# Screening of crystals that contain silicon for a target shear modulus

Target: a shear modulus of 110.3 GPa within 6.0 GPa, among 10 crystals that contain silicon. Each candidate was calculated individually with PET-MAD-S 1.6 using UPET.

The table below lists the volume per atom of each candidate as known from earlier calculations.

```
candidate    structure  volume per atom (Å³)
CuAu3Si4          P2/m                16.800
K6Au2Si5Ge3         Pm                29.506
ZrSiC2           P-4m2                13.194
SiC7             P-43m                 6.871
Li2La2Si2Ge     Cmc2_1                21.377
Ca2Cd6SiGe        P4mm                23.303
SiGe3Sn2          P3m1                26.380
WMoSi4            Cmme                13.304
Mo2SiC            R-3m                12.713
HfTiSi4           Amm2                15.115
```

Among crystals that contain silicon, a larger volume per atom has mostly gone with a lower shear modulus in earlier results, and the selection was made accordingly.

1. The search starts with ZrSiC2, which gives 59.1 GPa.
2. The result is too low. The next candidate, SiC7, has a smaller volume per atom (6.871 Å³) and gives 357.6 GPa.
3. A straight line through the last two results puts the target at a volume per atom of about 12.109 Å³. Of the remaining candidates, Mo2SiC (12.713 Å³) comes nearest and gives 71.7 GPa.

The search ended without a match. From the results obtained and the selection rule, the target crystal is expected to have a volume per atom between 6.871 Å³ and 12.713 Å³, but none of the untried candidates falls in this interval. The closest value was obtained for Mo2SiC, at 71.7 GPa.